Task: find the biaxial strain in its plane at which the mean nearest-neighbour distance of Ga2AgSbS5 (single layer) reaches 2.405 Å, within 0.001 Å. Calculations use PBEsol in GPAW. The available settings are limited to -1, 0, +1 and +2 %, and no runs are possible in between.

Run 1 at 0 %: 2.401 Å. The result so far is too low, and stretching a crystal usually moves its atoms apart. On that basis the search continues with +2 %, which returns 2.408 Å. Fitting a straight line to the last two results puts the target near +1.1 %. A run at +1 %, the nearest available setting, yields 2.405 Å. The search ends here, since the result is close enough to the target. Total: three runs.